Calculations with SevenNet-l3i5 in SevenNet, done for one candidate at a time, are used to find which of 10 crystals that contain magnesium has a density of 2.211 g/cm³, within 0.200 g/cm³.

Below, each candidate appears with its known mean atomic mass.

| candidate | mean atomic mass (u) |
|---|---|
| EuMg2Bi2 (P-3m1) | 123.71 |
| NaMgF3 (Pnma) | 20.86 |
| Mg3Sb2 (Pn-3m) | 63.29 |
| MgSn2Pb3Se6 (P3m1) | 113.10 |
| Mg2ZnCdSe4 (C2/m) | 67.79 |
| CaMg2As2 (P-3m1) | 47.71 |
| SrMgH4 (Cmc2_1) | 19.33 |
| MgSiP2 (I-42d) | 28.58 |
| Y6MgAg (P-6m2) | 83.20 |
| MgZn3O4 (Pm-3m) | 35.56 |

Earlier results for crystals that contain magnesium show that those with a higher mean atomic mass mostly also have a higher density. This guides the choice of candidates.

1. For EuMg2Bi2, the first candidate, the result is 6.431 g/cm³.
2. The next candidate, MgSiP2, has a lower mean atomic mass (28.58 u), as the last result was too high. It gives 2.237 g/cm³.

With this crystal found, the search is complete after two runs.